This section searches 11 crystals that contain nickel for a formation energy of −0.4679 eV/atom, with a tolerance of 0.0200 eV/atom. The formation energy is calculated for each candidate in turn, with PBE in VASP 6.6.1. Earlier calculations give the mean nearest-neighbour distance of each candidate, as listed below.

| candidate | mean nearest-neighbour distance (Å) |
|---|---|
| LiNi3H4 (Pm-3m) | 1.8542 |
| TiCoNiMo (F-43m) | 2.5662 |
| Ni2PtIrSi4 (Pm) | 2.3565 |
| NiPtSiGe (Pmc2_1) | 2.3637 |
| MnCoNi6 (Pmm2) | 2.4741 |
| Ni3Cu3Sn2 (Pm) | 2.5857 |
| Ni2Pt (Immm) | 2.5775 |
| Co2NiRuSi4 (R-3m) | 2.4197 |
| NiPtGe (I-4m2) | 2.4798 |
| Fe2Ni3Ag3 (P4mm) | 2.5574 |
| Co2Ni2As3P (Pmm2) | 2.3556 |

Among crystals that contain nickel, a larger mean nearest-neighbour distance has mostly gone with a higher formation energy in earlier results, and the search uses this as a guide.

The search starts with Co2NiRuSi4, whose formation energy comes out as −0.4063 eV/atom. Since the value is too high, the search turns to a smaller mean nearest-neighbour distance, choosing NiPtSiGe (2.3637 Å). It gives −0.4564 eV/atom. This is the crystal the search was looking for, found after two runs.